We look for the pressure at which ZrCl4 (P2/c) has a density of 2.942 g/cm³, within 0.030 g/cm³, using MACE-MPA-0+D3(BJ) calculations in MACE. Calculations are available only at the following settings: 0, 1.5, 3 and 6 GPa.

The search begins at 0 GPa, with a result of 2.722 g/cm³. The value so far is too low. Since pressure raises the density, the next run moves to 1.5 GPa, which gives 2.952 g/cm³. Here the result meets the tolerance, and the search ends. The runs, interpolated, give about 1.43 GPa as the setting for exactly 2.942 g/cm³.